For TaNbC2 (C2/m), the share of Ta replaced by V is to be found at which the lattice parameter a comes to 13.4220 Å, with a tolerance of 0.0200 Å. The runs are done with PET-OMAD-S in UPET 0.3.1. Runs may be carried out at 0, 33.3, 66.7 and 100 %, and at no other settings.

A first run at 0 % gives 13.6999 Å. Too high a value was returned by the first run, made at an extreme setting. This left settings on a single side, of which 33.3 % was taken next. It gave 13.6074 Å.

The search is continued in the same direction, to 66.7 %. This gives 13.4249 Å. The search ends at 66.7 %, where 13.4249 Å is obtained, after three runs.